Among 13 crystals of three elements, I searched for one whose formation energy equals -1.75 eV/atom to within 0.06 eV/atom, using PBEsol calculations in VASP 6.6.1, one candidate at a time.

The mean atomic mass of each candidate is already known and is listed in the following table.

| candidate | structure | mean atomic mass (u) |
|---|---|---|
| Li3La3Si4 | Amm2 | 55.0 |
| TiMoSi4 | Amm2 | 42.7 |
| Sc2AlN3 | I4/mmm | 26.5 |
| Al2RhRu | P4/mmm | 64.5 |
| Al2PO5 | P-1 | 20.6 |
| CaTi2S4 | I4_1/amd | 37.7 |
| KAgCl2 | Cm | 54.5 |
| Mg5Se4S | I-4m2 | 46.9 |
| Sr3AlN3 | P6_3/m | 47.4 |
| Mg5TeSe4 | I4/m | 56.5 |
| Nb2CN | Pmmn | 53.0 |
| Ca2HfSe4 | I4/mmm | 82.1 |
| InSn2N | P6_3/mmc | 91.6 |

In earlier results for crystals of three elements, the ones whose mean atomic mass is higher mostly have a formation energy that is higher. This trend, which I apply only within crystals of three elements, guided the choice.

1. For the first candidate, KAgCl2, the calculation gives -1.09 eV/atom.
2. The value is above the target. Moving to a lower mean atomic mass, I calculated CaTi2S4, whose mean atomic mass is 37.7 u, and found -1.53 eV/atom.
3. From a linear estimate based on the last two results, the target corresponds to a mean atomic mass near 29.3 u. The closest remaining candidate is Sc2AlN3, with 26.5 u. Its result is -1.74 eV/atom.

The search therefore ends here, with this crystal as the one sought.